Which of 9 crystals that contain aluminium has an elastic constant C33 of 337 GPa, within 9 GPa? The elastic constant C33 is computed one candidate at a time with PBEsol in the unnamed plane-wave code.

Each candidate's formation energy, from earlier calculations:

```
candidate    structure  formation energy (eV/atom)
AlGa2In2Sb5        R3m                     -0.0784
Ti3AlN2       P6_3/mmc                     -1.5059
TiNbAl2          I-4m2                     -0.3333
Al2PtRu         P4/mmm                     -0.9295
TiAl2Co         P4/mmm                     -0.5025
TaAlCuAg          P4mm                     -0.0746
Al2CuPSe2        I-4m2                     -0.5851
ZrNb3Al2C2        P3m1                     -0.6198
Y3AlN4            R-3m                     -1.5691
```

For crystals that contain aluminium, previous calculations show formation energy and elastic constant C33 mostly moving in opposite directions: a higher formation energy, a lower elastic constant C33. The choice follows from that. I started with TiNbAl2. Its elastic constant C33 comes out as 252 GPa. Too low. A lower formation energy should help, so the next candidate is Al2PtRu, with a formation energy of -0.9295 eV/atom. It gives 312 GPa. As the value fell short of the target, Ti3AlN2, whose formation energy is lower at -1.5059 eV/atom, was calculated next and gave 340 GPa. So this one matches 337 GPa, and the search ends here.